Finding the shear strain between [1-100] and [0001] that gives NbN (WC type) a target mean nearest-neighbour distance

The task is to find the shear strain between [1-100] and [0001] at which NbN (WC type) has a mean nearest-neighbour distance of 2.214 Å, within 0.001 Å. Calculations with r2SCAN in VASP 6.6.1 provide the answer. You can run the calculation only at 0, +0.75, +1.5 and +2.25 %.

You start at 0 % and obtain 2.230 Å.

The first value is too high, and the setting behind it already lies at the edge of the range. The remaining candidates all lie on one side, and +1.5 % comes next. It yields 2.214 Å.

The value is within the tolerance, and the search ends after two runs.